To find a crystal among 9 crystals of space group R-3m whose band gap is 2.036 eV, within 0.300 eV, we run G0W0@PBEsol calculations in VASP 6.6.1 for one candidate at a time. Before these calculations, all structures were relaxed with PBEsol. For each candidate, the mean atomic mass is known in advance, as listed here.

\begin{tabular}{lr}
\hline
candidate & mean atomic mass (u) \\
\hline
Sr2BBrN2 & 49 \\
NaYSe2 & 67 \\
Pb2SeS & 131 \\
SrCdF4 & 46 \\
BaHgTe2 & 148 \\
KScTe2 & 85 \\
NaHF2 & 15 \\
Li9P2N & 12 \\
KLaS2 & 61 \\
\hline
\end{tabular}

The choice is guided by a trend seen in earlier results for crystals of space group R-3m: a higher mean atomic mass mostly comes with a smaller band gap.

The search opens with BaHgTe2, whose band gap is 0.672 eV.

Being below the target, this points to a lower mean atomic mass, so we try KScTe2 at 85 u. It yields 1.893 eV.

This crystal is the one we were looking for, found after two runs.